**Looking through crystals of space group P-4m2 for a given maximum zone-centre phonon frequency without LO shift**

Our task is to find, among 8 crystals of space group P-4m2, a crystal with a maximum zone-centre phonon frequency without LO shift of 422.7 cm⁻¹, within 20.0 cm⁻¹. Each candidate gets its own PBE calculation in the unnamed plane-wave code. Here is the volume per atom for each candidate, taken from earlier calculations.

```
candidate    volume per atom (Å³)
Cs2Pb2I3Cl3                 45.56
YTaO4                       11.67
GaSbAs2                     28.96
YNbS2O2                     16.84
CuHgTeS                     25.80
GeSnC14                      7.67
TiTaO4                      10.52
In2AsP                      27.99
```

We lean on a trend from earlier results. In crystals of space group P-4m2, the ones with a larger volume per atom mostly show a lower maximum zone-centre phonon frequency without LO shift, and that tells us where to look.

1. We start with In2AsP, and its maximum zone-centre phonon frequency without LO shift comes out at 278.9 cm⁻¹.
2. That is too low, so we pick a crystal with a smaller volume per atom: CuHgTeS, at 25.80 Å³, which gives 265.0 cm⁻¹.
3. The rule of thumb fails for CuHgTeS, whose result moves away from the target. We note that volume per atom isn't all that counts and keep going. Since we're below the target, we try YNbS2O2, with its smaller volume per atom of 16.84 Å³. It gives 433.4 cm⁻¹.

This crystal meets 422.7 cm⁻¹, and we need to look no further.